Matching a target substitution energy within point defects in crystals that contain scandium

The question is which of 10 point defects in crystals that contain scandium reaches a substitution energy of 1.8 eV, within 0.2 eV. Each candidate is calculated in turn, with PBE in GPAW.

The change in volume per atom of every candidate is known from earlier calculations:

| candidate | crystal structure | defect | change in volume (%) |
|---|---|---|---|
| LiScSn | half-Heusler | Zn-doped, cell of 24 atoms | 0.14 |
| ScNbB4 | Pmmm | S-doped, cell of 24 atoms | 3.07 |
| ScFe2 | cubic Laves | Zr-doped, cell of 24 atoms | 0.39 |
| YScInN3 | Imm2 | Sn-doped, cell of 30 atoms | −0.17 |
| ScVSi2S2 | P4mm | Ti-doped, cell of 24 atoms | 0.97 |
| ScCuSi | P-62m | In-doped, cell of 27 atoms | 2.35 |
| Sc2PBr3 | P4/mmm | S-doped, cell of 24 atoms | −0.17 |
| ScTa2AlO8 | Imm2 | P-doped, cell of 36 atoms | 3.02 |
| Sc2MnSe4 | I4_1/amd | Sb-doped, cell of 28 atoms | 2.58 |
| ScAlN2 | R-3m | Si-doped, cell of 28 atoms | −1.25 |

For point defects in crystals that contain scandium, earlier results link change in volume per atom and substitution energy. A larger change in volume per atom mostly comes with a higher substitution energy. The choice below follows this.

First candidate: Zn-doped LiScSn. Its substitution energy comes out at −0.2 eV. The last result is too low, so the search moves to a larger change in volume per atom. Ti-doped ScVSi2S2 (0.97 %) gives −1.4 eV. The result for Ti-doped ScVSi2S2 moved away from the target. This goes against the rule of thumb. So the change in volume per atom is not all that counts. The search goes on. Since the result lies below the target, the next candidate should have a larger change in volume per atom. The choice is Sb-doped Sc2MnSe4 (2.58 %), giving 1.7 eV. This is the crystal we were looking for. No further candidate is needed.